Target: a Fermi velocity of 6.420 ×10⁵ m/s for BaHg (CsCl type), within 0.010 ×10⁵ m/s. To get there, the biaxial strain in the (001) plane is changed and each run is calculated in GPAW with PBE. Runs can be done only at -1, 0, +1 and +2 %.

At -1 % the result is 6.452 ×10⁵ m/s. First run used the outermost setting, and the value was too high. That leaves settings on one side only. Next: +1 %, which gives 6.316 ×10⁵ m/s. Since the target falls between -1 % and +1 %, the next run is at 0 %, between them: 6.419 ×10⁵ m/s. Target reached, and the search ends after three runs.

The table gives every run from this search, in order of execution.

```
strain (%)  mean Fermi velocity (×10⁵ m/s)
-1                                   6.452
1                                    6.316
0                                    6.419
```